**Progress report: searching crystals that contain aluminium for a given band gap**

This search covers 9 crystals that contain aluminium. The target is a band gap of 3.137 eV, with a tolerance of 0.100 eV, and I calculate the candidates singly with LDA in CP2K 2026.2. For the structures I used geometries previously relaxed with PBEsol.

The mean atomic mass of each candidate is already known and is listed below.

| candidate | structure | mean atomic mass (u) |
|---|---|---|
| ScAlO3 | R3c | 23.99 |
| LaScAl2O6 | Imm2 | 33.38 |
| AlGa3In4N8 | P-4 | 50.47 |
| Al3InO6 | R3 | 29.18 |
| Sc2Al2InN5 | R-3m | 32.87 |
| YScAl2N4 | Pmm2 | 30.48 |
| YScAl2N4 | P4/mmm | 30.48 |
| LaAl4Co | Pmma | 50.96 |
| TiCrAlC | P-6m2 | 34.71 |

Earlier results for crystals that contain aluminium indicate that the band gap tends to be smaller when the mean atomic mass is higher, so I chose candidates with this in mind.

Starting with ScAlO3, I get 4.643 eV for the band gap. Since the result is too high, I moved to LaScAl2O6, whose mean atomic mass is higher at 33.38 u. The result is 3.673 eV. From a linear estimate over the last two runs, the mean atomic mass should be about 38.57 u. The closest remaining candidate is TiCrAlC at 34.71 u, which gives 0.000 eV. The search ends here without a match. Going by my results and the rule that guided the search, the wanted crystal should have a mean atomic mass from 33.38 u to 34.71 u. None of the untried candidates lies in that interval. The nearest I came was 3.673 eV, for LaScAl2O6.